Using PBEsol in GPAW, we calculate the elastic constant C11 of 10 crystals that contain calcium one after the other until one reaches 117.88 GPa within 3.00 GPa.

Previous calculations provide the formation energy of all candidates, and the following table summarizes them.

| candidate | structure | formation energy (eV/atom) |
|---|---|---|
| Ca2AsCl | R-3m | -1.68 |
| CaSi2 | P6/mmm | -0.36 |
| CaTe | rock salt | -1.65 |
| CaMg2P2 | P-3m1 | -0.98 |
| NaCaO2 | P4/mmm | -1.80 |
| CaLi4MgSi2 | R3m | -0.24 |
| CaAl2 | cubic Laves | -0.34 |
| Ca2PbN2 | I4/mmm | -0.48 |
| Ba2CaMoO6 | Fm-3m | -2.75 |
| Ca3SeO2 | P-3m1 | -2.52 |

The choice of the next candidate follows a trend seen in earlier results for crystals that contain calcium: a higher formation energy mostly comes with a lower elastic constant C11.

We begin with CaMg2P2, which gives 121.88 GPa. The value lies above the target. We therefore choose Ca2PbN2, with a higher formation energy of -0.48 eV/atom, and obtain 158.80 GPa. Contrary to the rule of thumb, Ca2PbN2 takes us further from the target. The formation energy alone does not decide the outcome, and the search goes on. Since the result exceeds the target, the next candidate has a higher formation energy. We take CaLi4MgSi2 (-0.24 eV/atom) and find 90.08 GPa. A linear estimate from the last two results places the target near a formation energy of -0.34 eV/atom. We take CaAl2, the closest of those left at -0.34 eV/atom, and obtain 117.81 GPa. This crystal matches the target 117.88 GPa and ends the search after four runs.